Which of 14 crystals of space group Pmm2 has a density of 15.532 g/cm³, to within 0.200 g/cm³? I answer it with PBEsol in the unnamed code, one candidate after another.

The mean atomic mass is known for all candidates, as listed below.

| candidate | mean atomic mass (u) |
|---|---|
| Ti2Al3Co | 39.27 |
| Sr2ZrTiO6 | 41.03 |
| Co5CuSn2 | 74.45 |
| AgAuHg2 | 176.50 |
| Ca2ZnCdO4 | 40.24 |
| Ga3In3Sb2As2P2 | 84.08 |
| CuAg2Sn | 99.50 |
| Nb2O5 | 37.97 |
| SiGe2Sn | 73.01 |
| Al3InP4 | 39.96 |
| Ta2NbPS10 | 57.60 |
| Na2Ag8Te3Se3 | 95.54 |
| Sr3ZrSn2O9 | 49.03 |
| In3Au | 135.36 |

For crystals of space group Pmm2, earlier results show the mean atomic mass and the density mostly rising together. I use this to pick the next candidate.

The first candidate is Ga3In3Sb2As2P2, with a density of 5.300 g/cm³.

That is too low, so I take a crystal with a higher mean atomic mass next: AgAuHg2, whose mean atomic mass is 176.50 u. It gives 15.610 g/cm³.

This meets the target 15.532 g/cm³ within the tolerance, and the search ends with this crystal.